This section searches 9 crystals of two elements for a transverse speed of sound of 1.7 km/s within 0.2 km/s. Each candidate is calculated in turn with rVV10 in Quantum ESPRESSO. For each candidate, the volume per atom is already known from earlier calculations:

| candidate | volume per atom (Å³) |
|---|---|
| ScN (rock salt) | 11.606 |
| LaIn (CsCl type) | 31.229 |
| MgO (rock salt) | 9.614 |
| CdS (zinc blende) | 26.010 |
| BP (zinc blende) | 11.954 |
| AlRh (CsCl type) | 13.814 |
| BN (wurtzite) | 6.059 |
| InN (rock salt) | 13.388 |
| MgS (zinc blende) | 22.982 |

The choice follows a trend from earlier results for crystals of two elements: where the volume per atom is larger, the transverse speed of sound is mostly lower. We begin with ScN, which gives 6.1 km/s. The result is too high. A larger volume per atom points to MgS, with 22.982 Å³, and the calculation gives 3.1 km/s. The last two results, joined by a straight line, point to a volume per atom of about 28.291 Å³. Among the candidates left, CdS with 26.010 Å³ is nearest, and its result is 1.8 km/s. The result matches the target within the tolerance, which identifies this crystal as the one sought.